Which of 9 films that contain nickel has a maximum atomic spin moment of 0.82 μB, within 0.09 μB? We calculate the maximum atomic spin moment with PBE in SIESTA, one candidate at a time. Earlier calculations give the density of states near the Fermi level for every candidate, as shown in the following table.

```
candidate,crystal structure,film,DOS within 0.2 eV of the Fermi level (states/eV per atom)
CoNi3PtRu(100),–,"13 Å, Ru at the surface",1.39
AlCoNi3Pt(100),–,"13 Å, Al at the surface",1.15
Fe4CoNi2(0001),R-3m,5.7 Å,1.02
Ni3Pt(111),–,"8 Å, Pt at the surface",1.67
NiPt(101),P4/mmm,13.0 Å,1.57
CoNi3PdPt(100),–,"13 Å, Pd at the surface",1.39
Ni2Cu(111),–,"12 Å, Cu at the surface",1.29
FeNi2(100),I4/mmm,3.8 Å,1.21
FeCoNi(11-20),P3m1,4.0 Å,1.02
```

For films that contain nickel, earlier results suggest that a higher density of states near the Fermi level usually goes with a smaller maximum atomic spin moment. This helps us decide which candidate to try. Our first calculation is for AlCoNi3Pt(100), with a result of 1.83 μB. Too high. The next candidate should have a higher density of states near the Fermi level, so we take CoNi3PtRu(100), at 1.39 states/eV per atom, and get 1.96 μB. For CoNi3PtRu(100) the value went the wrong way, which the rule of thumb did not predict. This shows the density of states near the Fermi level is only part of the story, and the search continues. To bring the value down toward the target, we try Ni3Pt(111), with a higher density of states near the Fermi level of 1.67 states/eV per atom. The result is 0.80 μB. This crystal matches the target closely enough, and the search is complete.